The question is which of 12 crystals that contain lead has a volume per atom of 25.29 Å³, within 0.60 Å³. I calculate the volume per atom with r2SCAN in VASP 6.6.1, one candidate at a time. The mean atomic mass is already known for every candidate and is listed below.

```
candidate       structure  mean atomic mass (u)
SiPb2                Imm2                   147
PbCl2            fluorite                    93
PtSiPb       half-Heusler                   143
MoSnPbO6             P312                    58
Cu3Pb                Pmmn                    99
Pb6SeS5             P-3m1                   124
Ge3PbO8              C2/m                    46
La2ZrPbO6          P4/mmm                    67
Pb8Te3SeS4             Pm                   140
Pb4TeSe2S          P4/mmm                   143
AgSnPb               Fmmm                   145
Zr10AlSnPb6         P-31m                   128
```

Earlier results for crystals that contain lead show that those with a higher mean atomic mass mostly have a larger volume per atom. I used this to guide the choice.

1. I began with PtSiPb. Its volume per atom comes out as 21.15 Å³.
2. Since the result is below the target, I picked a crystal with a higher mean atomic mass: SiPb2, at 147 u. It gives 33.51 Å³.
3. Since the result is above the target, I picked a crystal with a lower mean atomic mass: AgSnPb, at 145 u. It gives 25.01 Å³.

This is the crystal I was looking for, so the search ends here.